Calculations with r2SCAN (VASP 6.6.1) were run on one candidate after the other to find which of 9 crystals that contain aluminium has an effective hole mass of 1.08 mₑ, with a tolerance of 0.03 mₑ.

Each candidate's minimum direct gap has been obtained in earlier calculations. The values are summarised in the following table.

```
candidate,structure,minimum direct gap (eV)
AlBSbP,P3m1,1.4
Al3InP4,Amm2,1.8
AlInCu2Te4,I-4,1.0
YSc2Al2N5,C2/m,1.6
Y2Al3BN6,Cm,2.7
ZnAl3GaCdO8,R3m,3.5
Sc3Al2InN6,Pmm2,1.4
Al2InAs3,P3m1,1.4
AlB2AsP2,I-4m2,0.9
```

Earlier results for crystals that contain aluminium show that those with a larger minimum direct gap mostly have a larger effective hole mass. This trend guided the choice of candidates.

To begin, AlB2AsP2 is taken, giving an effective hole mass of 0.29 mₑ. Below target. Next is Y2Al3BN6, chosen for its larger minimum direct gap (2.7 eV), with the result 1.08 mₑ. Because this result lies within the tolerance, this crystal is the one sought, identified after two runs.